# A target lattice parameter a among crystals of space group Fm-3m that contain oxygen

Calculations with PBE in the unnamed plane-wave code are used to find which of 11 crystals of space group Fm-3m that contain oxygen reaches a lattice parameter a of 7.566 Å, within 0.020 Å. We go through the candidates one by one.

We start from what is known. The following table lists the mean atomic mass of each candidate.

```
candidate  mean atomic mass (u)
KLaTi2O6                  36.97
CaLaAl2O6                 32.89
Pr2ZrCoO6                 52.80
Sr2MgReO6                 48.17
Ca2CuOsO6                 42.99
Sc2ZrCoO6                 33.61
KLaZr2O6                  45.64
Ba2FeMoO6                 52.24
ZrHfPb2O6                 78.01
Ce2ZrCoO6                 52.64
KLaHf2O6                  63.10
```

We can make use of earlier results for crystals of space group Fm-3m that contain oxygen. In those, the mean atomic mass and the lattice parameter a mostly rise together, so a higher mean atomic mass points to a larger lattice parameter a.

1. We start the search with KLaTi2O6 and obtain 7.858 Å.
2. The value is above the target. We therefore choose CaLaAl2O6, which has a lower mean atomic mass of 32.89 u, and obtain 7.570 Å.

We are now within the tolerance, so this is the crystal the search was meant to find.